The aim was to find the strain along [100] under uniaxial stress at which the volume per atom of Rb4SiO4 (P-1) reached 20.813 Å³, within 0.010 Å³. This was determined by calculations with MACE-MPA-0 in MACE. Calculations could be carried out only at -3, -2, -1 and 0 %.

The first run, at 0 %, gave 20.899 Å³.
It was known that stretching a crystal usually gives it more volume. As the value was too high, -1 % was chosen next, and it gave 20.815 Å³.
The target of 20.813 Å³ was thereby met within the tolerance, and the search ended after two runs.